The task is to find the strain along [001] under uniaxial stress at which CaTe (rock salt) has a density of 4.442 g/cm³. A deviation of 0.007 g/cm³ is allowed. Each run uses PBEsol in CP2K 2026.2. Only a fixed set of settings is available. These are -2, -1, 0, +1 and +2 %.

We begin with 0 %. This gives 4.372 g/cm³. The last result was too low. The next step follows from the fact that stretching a crystal usually lowers its density. We therefore try -2 %. The run gives 4.439 g/cm³. The value lies within the tolerance. We stop after two runs.